The search covers 14 crystals that contain barium and looks for a formation energy of -3.603 eV/atom within 0.100 eV/atom. Each candidate is calculated in turn with r2SCAN in VASP. Earlier calculations give the volume per atom of each candidate:

```
candidate,volume per atom (Å³)
BaSrHfSnO6 (P4_2/m),13.911
Ba2RuSnO6 (P4/mmm),13.592
BaCu2As2 (I4/mmm),20.787
BaHfS3 (P3m1),25.335
Ba2RuBiO6 (Fm-3m),15.314
BaSr2Zr3O9 (P-3m1),14.497
BaAgBi (P6_3/mmc),33.456
Ba3CaRu2Se9 (P-3m1),26.957
Ba2BiSbO6 (R-3),15.730
Ba3Nb2SnO9 (P-3m1),13.958
BaTiO3 (P3m1),13.789
Ba2SrHfTi2O9 (Cmmm),13.099
BaPtSn (P2_13),30.438
BaPb2 (CdI2 type),37.991
```

Among crystals that contain barium, earlier results show that a larger volume per atom mostly goes with a higher formation energy. This guides the choice of candidates.

1. Starting with BaCu2As2, the result is -0.623 eV/atom.
2. Next, with a smaller volume per atom: Ba2SrHfTi2O9 (13.099 Å³), giving -3.547 eV/atom.

With this crystal the target -3.603 eV/atom is met, and the search ends after two runs.